# La2Au3Sb (Pmm2): setting the volume per atom by changing the biaxial strain in the (001) plane

At which biaxial strain in the (001) plane does the volume per atom of La2Au3Sb (Pmm2) reach 25.59 Å³, within 0.02 Å³? Calculations with PET-MAD-S 1.6 in UPET answer this. Only the values -0.5, 0, +0.5 and +1 % can be sampled in the calculations.

The first run, at −0.5 %, gives 25.46 Å³. The value is too low at this point. We moved to 0 %, since stretching a crystal usually gives it more volume. The new value is 25.58 Å³. This is within the tolerance of the target. The search ends here.